### Pressure as a control on the band gap of MgZnO2 (P-6m2)

For MgZnO2 (P-6m2), we search for the pressure that yields a band gap of 3.08 eV within 0.01 eV, running HSE06@PBE calculations in GPAW 26.7.0. The structures we use had previously been relaxed with a different method, PBEsol. We restrict the runs to 0, 1.5, 3 and 4.5 GPa, and no intermediate settings are computed.

The search starts at 0 GPa, where the result is 3.00 eV. Because the opening run already sits at the end of the range and falls short of the target, the search can only continue in one direction. The next run uses 1.5 GPa and yields 3.04 eV. From the last two runs, a linear estimate gives about 3.0 GPa. The nearest setting we can use is 3 GPa, which yields 3.07 eV. This is within the tolerance of the target value, so the search ends.